Locating the biaxial strain in the (0001) plane that yields a desired volume per atom for Mn2SbAsO6 (R3m)

For Mn2SbAsO6 (R3m), we vary the biaxial strain in the (0001) plane until the volume per atom matches 13.116 Å³ to within 0.060 Å³, calculated with PET-OMat-S in UPET. Calculations are available only at -3, -1.5, 0, +1.5 and +3 %.

The first run, at 0 %, gives 13.693 Å³.

The value obtained so far is too high. It is known that stretching a crystal usually gives it more volume, so the search moves to -3 % and obtains 13.123 Å³.

The result is close enough to the target of 13.116 Å³, so no further runs are needed.